The question was at which pressure the Fermi velocity of YB2 (P6/mmm) comes to 5.990 ×10⁵ m/s, within 0.006 ×10⁵ m/s. We answered it with PBE calculations in CP2K. Runs can be performed at 0, 4, 8 and 12 GPa, and at no other setting.

The first run, at 12 GPa, gave 5.903 ×10⁵ m/s. At the end of the range, the first run fell short of the target. This leaves only settings on one side as candidates. We therefore turn to 4 GPa. It gives 6.027 ×10⁵ m/s.

Drawing a straight line through the last two results gives about 6.4 GPa for the target. The closest setting available, 8 GPa, gave 5.991 ×10⁵ m/s. This lies within the tolerance of the target value. No further runs are needed.

The following table summarizes every run in the sequence in which it was carried out.

| pressure (GPa) | mean Fermi velocity (×10⁵ m/s) |
|---|---|
| 12 | 5.903 |
| 4 | 6.027 |
| 8 | 5.991 |